ThAsTe (P4/nmm): reaching a set lattice parameter a by adjusting share of As replaced by P

The question for ThAsTe (P4/nmm) is at which share of As replaced by P its lattice parameter a reaches 4.2640 Å, within 0.0030 Å. I am answering it with SevenNet-l3i5 calculations in SevenNet. My runs are restricted to 0, 25, 50, 75 and 100 %.

At 50 % I get 4.2808 Å. That is too high, but from one run I cannot yet say which way the setting should change. A second run at 25 % gives 4.2913 Å. The linear estimate from the last two runs is about 90 %. At 100 %, the nearest setting I can use, the result is 4.2456 Å. From a straight line through the two most recent points, the target should be near 70 %. Running at 75 %, the closest available setting, gives 4.2624 Å. This meets the target within the tolerance, so I concluded the search after four runs.